The task: find the pressure that gives MgB2 (P6/mmm) a lattice parameter a of 3.06 Å, within 0.01 Å. We calculate with PBE in GPAW 26.7.0. We can run the calculation only at 0, 3, 6 and 9 GPa.

We start at 9 GPa. The result is 3.03 Å. Physics points the way here: pressure usually shortens the lattice parameters. With the value too low, we pick 3 GPa. The result is 3.06 Å. The result is within the tolerance, so no further run is needed.